To determine the biaxial strain in the (100) plane at which InB2N3 (Cmc2_1) attains a maximum zone-centre phonon frequency without LO shift of 1016.31 cm⁻¹, within 3.00 cm⁻¹, a series of PET-OMAD-S calculations was carried out in UPET. Only the settings -1.5, -0.75, 0, +0.75 and +1.5 % can be examined, as the runs are restricted to these values.

Starting at 0 %, the calculation gives 1032.26 cm⁻¹. The result lies above the target. To find out which way to go, a further run at −1.5 % was performed, which gives 1063.77 cm⁻¹. A linear estimate based on the two most recent runs places the target near +0.76 %, so the next calculation is made at +0.75 %, the closest available setting. It yields 1016.62 cm⁻¹. This lies within the tolerance, and the search ended there.